The biaxial strain in the (001) plane at which Nb4AsP3 (Pmm2) reaches a target density

At which biaxial strain in the (001) plane does the density of Nb4AsP3 (Pmm2) come to 6.924 g/cm³, within 0.010 g/cm³? Calculations with r2SCAN in VASP are used to answer this. Calculations are available only at the following settings: -2, -1, 0, +1 and +2 %.

At 0 %, the first run yields 6.856 g/cm³. As the result to date is too low, and because stretching a crystal usually lowers its density, the search moves to -2 %. This gives 7.004 g/cm³. The last two runs, joined by a straight line, point to about -0.9 %. The nearest setting that can be used is -1 %, giving 6.931 g/cm³. This is within the tolerance, and the search ends after three runs.